For Ga6Te3Se2S (single layer), which strain along a shortest lattice vector under uniaxial stress brings the film height to 4.854 Å, give or take 0.005 Å? We find out by running PBE in the unnamed code. Keep in mind that the runs are limited to 0, +1.5, +3 and +6 %.

Our first calculation is at 0 %, and it gives 4.945 Å.
We started at the edge of the range and landed too high. From here the search can only go one way, so we try +1.5 %. This gives 4.923 Å.
From a linear estimate, the target should lie near +6.2 %. The closest setting available is +6 %, giving 4.854 Å.
That is within the tolerance, so the search ends here after three runs.